A surface energy of 2.956 J/m², within 0.070 J/m², is sought among 15 films with (010) faces that contain tungsten. Candidates are calculated one after another with PET-MAD-S 1.6 in UPET.

The mean nearest-neighbour distance of every candidate is known from earlier calculations. It is listed in the following table.

```
candidate	crystal structure	film	mean nearest-neighbour distance (Å)
WMoSi3Ge(010)	Amm2	9.2 Å	2.5450
SrW2O6(010)	C2/m	17.6 Å	1.9405
W2MoN3(010)	Cm	7.2 Å	2.1101
W3MoSi8(010)	Cmmm	3.9 Å	2.5000
PdWSi(010)	Pnma	5.5 Å	2.4052
Zr3Ru2WSi3(010)	Amm2	17.7 Å	2.5685
W2SiGe3(010)	Amm2	4.7 Å	2.5513
TaW(010)	Cmmm	4.6 Å	2.6710
W3Mo(010)	Cmmm	6.7 Å	2.6813
W3Mo2(010)	Fmmm	6.7 Å	2.6789
W2MoSi5Ge(010)	Cm	6.8 Å	2.5473
W3Si5Ge(010)	Imm2	19.5 Å	2.5691
TiVWN3(010)	Amm2	7.1 Å	2.0410
NbWO4(010)	Cmmm	10.6 Å	1.9595
TaWN2(010)	Pmc2_1	17.5 Å	2.1662
```

Earlier results for films with (010) faces that contain tungsten show that those with a larger mean nearest-neighbour distance mostly have a higher surface energy. This trend guided the choice of candidates. The search begins with W2MoSi5Ge(010), which gives 2.100 J/m². This lies below the target. A larger mean nearest-neighbour distance is needed. W3Mo(010) has 2.6813 Å and gives 3.391 J/m². A straight line through the two latest results points to a mean nearest-neighbour distance near 2.6361 Å. TaW(010) has a mean nearest-neighbour distance of 2.6710 Å, the closest among those left. The result is 2.971 J/m². This is the crystal that was looked for. No further crystals were checked.